## Finding the pressure that gives KLaHfNbO6 (F-43m) a chosen volume per atom

At which pressure does the volume per atom of KLaHfNbO6 (F-43m) come to 13.12 Å³, within 0.01 Å³? The following runs with PBEsol in VASP settle this. Runs are limited to 0, 1.5, 3 and 4.5 GPa, and no other setting can be chosen.

At 3 GPa, the first calculation gives 13.02 Å³.

The next run uses 1.5 GPa. It was chosen because the value so far is too low and because pressure lowers the volume per atom. The result is 13.12 Å³. With that, the target is reached within the tolerance and the workflow stops.